# Screening crystals that contain cadmium for a given elastic constant C11

This section looks for an elastic constant C11 of 331.85 GPa, within 3.00 GPa, among 9 crystals that contain cadmium. We compute the elastic constant C11 of each candidate separately, with SevenNet-l3i5 in SevenNet.

The table below gives the formation energy of every candidate. These values come from earlier calculations.

| candidate | formation energy (eV/atom) |
|---|---|
| MgZn4Cd3O8 (R-3m) | -1.3141 |
| MgCd2Hg3S6 (P3m1) | -0.5112 |
| Be2Cd3Te5 (R3m) | -0.3608 |
| GaCdSbSe (R3m) | -0.3917 |
| ZnCd5Se3S3 (P3m1) | -0.6255 |
| SrHf2CdO6 (Fm-3m) | -2.8277 |
| Ca2ZnCdSe4 (P4/mmm) | -1.1731 |
| ZnCdO2 (R3m) | -1.1697 |
| CdSnSeS (R3m) | -0.4447 |

Earlier work on crystals that contain cadmium shows a trend. A higher formation energy mostly comes with a lower elastic constant C11. The next candidate is chosen with this in mind.

First comes CdSnSeS. Its result is 79.58 GPa. This is too low. So a crystal with a lower formation energy is next: SrHf2CdO6, with a formation energy of -2.8277 eV/atom. It gives 333.82 GPa. This crystal meets the target of 331.85 GPa. No more candidates need testing.